### Search among crystals that contain yttrium for a given mean nearest-neighbour distance

We screen 12 crystals that contain yttrium for a mean nearest-neighbour distance of 2.89 Å, within 0.05 Å, calculating one candidate after another with PBEsol in VASP 6.6.1. The candidates, with their known mean atomic mass:

| candidate | mean atomic mass (u) |
|---|---|
| Y2MoN2O2 (P-6m2) | 47.68 |
| LaY2 (P-6m2) | 105.57 |
| Y5Si3 (P6_3/mcm) | 66.10 |
| YAlO3 (P3m1) | 32.78 |
| LuYScAlO6 (R3) | 43.18 |
| YHf2 (R-3m) | 148.63 |
| YAlN2 (P-4m2) | 35.98 |
| YTiAl2O6 (R3) | 28.67 |
| YInO3 (R32) | 50.34 |
| La3Y3Ta2O14 (C2) | 57.70 |
| YScMn2O6 (P-3m1) | 33.97 |
| Y2ScInN4 (P4mm) | 49.20 |

Earlier results for crystals that contain yttrium show that those with a higher mean atomic mass mostly have a larger mean nearest-neighbour distance, which guides the choice.

The mean nearest-neighbour distance of YAlO3, the first candidate, comes out as 1.96 Å. To raise the result, LaY2 is chosen for its higher mean atomic mass of 105.57 u. It gives 3.52 Å. A straight line through the last two results puts the target at a mean atomic mass of about 76.17 u. Of those left, Y5Si3 comes nearest (66.10 u) and gives 2.92 Å. This lies within tolerance, so this crystal is the one sought.